Which of 12 crystals of space group Cm reaches a formation energy of -0.3841 eV/atom, within 0.0400 eV/atom? To answer this, the formation energy is computed with PBE in CP2K for one candidate at a time.

As a starting point, the workflow draws on earlier calculations of the volume per atom, listed here for every candidate.

```
candidate	volume per atom (Å³)
GeSnTe2	31.37
Hf2TaVC2	14.38
Sr2Pb2As3Cl3	29.42
Si4Ge6SnPb	24.83
Ta2MoSi5Ge	14.64
YScGa4N6	13.23
Ta5VC2N4	11.38
GeSnSb2Te3Se2	31.81
CuAgGeS3	21.05
CaZn3O4	13.68
OsWP4	14.73
VW2CN2	9.82
```

Among crystals of space group Cm, earlier results show that those with a larger volume per atom mostly have a higher formation energy. This guides the choice of the next candidate. For Hf2TaVC2, the first crystal calculated, the formation energy is -0.5951 eV/atom. Since the result lies below the target, a crystal with a larger volume per atom is taken next: OsWP4, at 14.73 Å³, which gives -0.2506 eV/atom. With the last result too high, Ta2MoSi5Ge is chosen next for its smaller volume per atom of 14.64 Å³. Its calculation gives -0.3622 eV/atom. Since the result lies within the tolerance around the target of -0.3841 eV/atom, this crystal is the one sought, and the search is complete.